# Search among crystals of space group Pm-3 for a given density

Which of 16 crystals of space group Pm-3 has a density of 7.44 g/cm³ within 0.30 g/cm³? Density is calculated one candidate at a time with MACE-MPA-0 in MACE 0.3.16.

Candidates and their known mean atomic mass:

| candidate | mean atomic mass (u) |
|---|---|
| V6PtSi | 66 |
| Nb6GaGe | 87 |
| Ti6AuIr | 85 |
| Nb6SiAs | 83 |
| V6FeAu | 70 |
| AlPtMo6 | 100 |
| Nb6GaPb | 104 |
| V6GaGe | 56 |
| Cr6CdGe | 62 |
| Ta6GaGe | 154 |
| V6OsGe | 71 |
| AlPtW6 | 166 |
| AlGaMo6 | 84 |
| SrCaPt6O8 | 89 |
| V6RuGe | 60 |
| Nb6GaSn | 93 |

Previous results for crystals of space group Pm-3 mostly pair a higher mean atomic mass with a higher density, and candidates are chosen accordingly.

First candidate: Ta6GaGe, 15.30 g/cm³. Above the target, so a lower mean atomic mass is tried next. V6OsGe, at 71 u, gives 8.83 g/cm³. The value is above the target, so the next candidate has a lower mean atomic mass. This is V6GaGe (56 u), which gives 6.95 g/cm³. A straight line through the last two results gives a mean atomic mass of about 60 u. The nearest candidate left, V6RuGe with 60 u, gives 7.52 g/cm³. This crystal is the one looked for, and the search ends here.